## Finding the pressure at which LiNbO3 (R3c) reaches a target band gap

Calculations with PBE in GPAW were used to determine the pressure at which LiNbO3 (R3c) attains a band gap of 3.624 eV, within 0.003 eV. Only the settings 0, 4, 8 and 16 GPa are accessible in the present set of runs.

The first run, at 0 GPa, gives 3.614 eV.

8 GPa was tried next, because the first run, made at the end of the range of settings, gave a value that was too low and left candidates on one side only. It gave 3.655 eV.

The runs at 0 GPa and 8 GPa bracket the target. An intermediate run at 4 GPa gives 3.629 eV.

Between the adjacent settings 0 GPa and 4 GPa the result passes through the target of 3.624 eV, yet neither falls within the tolerance. 4 GPa gives the nearest value, 3.629 eV. Interpolating linearly, the target would be met at about 2.7 GPa.